This entry tracks a search over biaxial strain in the (0001) plane for HfSe2 (CdI2 type). The target is a band gap of 0.34 eV within 0.01 eV, and each run uses PBE+D3(BJ) in VASP 6.6.1. Only 0, +1, +2 and +3 % are available as settings for the runs.

At 0 %, the first calculation returns 0.27 eV. With the starting run at the edge of the range and its value too low, all remaining candidates lie on one side. Result for +2 %: 0.34 eV. This meets the tolerance. Search finished.